For GaP (zinc blende), which thickness of a film with (110) faces gives an ionisation energy of 5.616 eV within 0.010 eV? Calculations with PBE in Quantum ESPRESSO answer this. The calculations cover 3.9, 5.8, 7.8 and 9.7 Å. No other settings are available.

We begin at 9.7 Å and get 5.336 eV.

The first run used a setting at the end of the range. Its result was too low. Only settings on one side remain. The next run uses 7.8 Å. It gives 5.383 eV.

Still short of the target. We continue in the same direction to 5.8 Å and get 5.418 eV.

The last step went the right way but not far enough. Next is 3.9 Å, further on. It gives 5.610 eV.

This falls within the tolerance, and the search is done.